Which of 9 crystals of space group R3m has a maximum zone-centre phonon frequency without LO shift of 275.26 cm⁻¹, within 10.00 cm⁻¹? The maximum zone-centre phonon frequency without LO shift was calculated for one candidate at a time with SevenNet-l3i5 in SevenNet.

The following table lists the volume per atom of each candidate, taken from earlier calculations.

| candidate | volume per atom (Å³) |
|---|---|
| ZrSnPb2O6 | 14.821 |
| Cd2Sn2C3 | 16.968 |
| Mo4SeS7 | 18.921 |
| In2PN | 20.543 |
| AgPd2Sn | 17.374 |
| Zn5Hg2TeS6 | 23.405 |
| Mg2TeSe | 30.566 |
| ZrVC | 13.963 |
| Hf2TaNb2C5 | 11.811 |

In earlier results for crystals of space group R3m, crystals with a larger volume per atom have mostly shown a lower maximum zone-centre phonon frequency without LO shift. This observation is used to choose among the candidates.

The search begins with In2PN, which gives 422.56 cm⁻¹. As the result exceeds the target, the search moves to a larger volume per atom. The next candidate, Zn5Hg2TeS6 (23.405 Å³), yields 322.20 cm⁻¹. To lower the result, a candidate with a larger volume per atom is needed. Mg2TeSe, at 30.566 Å³, gives 276.56 cm⁻¹. This crystal meets the target within the tolerance and is the one sought.